Which of 15 crystals of space group P3m1 has a lattice thermal conductivity at 300 K of 59.9 W/(m K)? A deviation of up to 3.0 W/(m K) is accepted. The lattice thermal conductivity at 300 K is computed with PBEsol in the unnamed plane-wave code, for one crystal after another.

Each candidate's mean atomic mass is available before the search starts. The values are as follows.

```
candidate    mean atomic mass (u)
Al2GaInN4                      37
Ga6Sb2AsP3                     69
In6Sb2AsP3                     92
Ga5InN6                        46
In6SbAs4P                      95
Al5InAs6                       58
Cd6Te3Se2S                    104
AlGa3P4                        45
Cd3HgTe4                      131
Al6Sb2AsP3                     48
BeCd5Te4Se2                   103
Zn2CdSe3                       80
Al3Ga2InN6                     35
Al6SbAs4P                      51
Ga6SbP5                        58
```

Earlier results cover crystals of space group P3m1. They show that a higher mean atomic mass mostly comes with a lower lattice thermal conductivity at 300 K. The workflow uses this to pick candidates.

The first candidate is Ga6Sb2AsP3. Its lattice thermal conductivity at 300 K comes out as 16.3 W/(m K). This result is too low. The next candidate therefore has a lower mean atomic mass. It is Al3Ga2InN6, with a mean atomic mass of 35 u. Its result is 92.7 W/(m K). The linear estimate through the last two points is a mean atomic mass of about 50 u. No remaining candidate matches it exactly. Al6SbAs4P is nearest, at 51 u, and gives 26.7 W/(m K). From the two latest results, a linear estimate puts the target at a mean atomic mass of 43 u. The next candidate is AlGa3P4, whose mean atomic mass is 45 u. The calculation gives 57.9 W/(m K). This is the crystal the search was looking for. It was found after four runs.